### Finding the strain along [100] under uniaxial stress that gives Ti3Al3Ru2 (Pmm2) a target transverse strain

The question is at which strain along [100] under uniaxial stress the transverse strain of Ti3Al3Ru2 (Pmm2) reaches 0.297 %, within 0.060 %. I answered it with PET-OMat-S calculations in UPET 0.3.1. The settings available are -1.6, -0.8, +0.8 and +1.6 %. No other values can be run.

Starting at -1.6 %, the run gives 0.613 %. At this point the result is too high. The physics helps here: a crystal that is stretched in one direction usually shrinks across it. So -0.8 % is the sensible next step, and it returns 0.293 %. That meets the target within the tolerance, and the search ends here.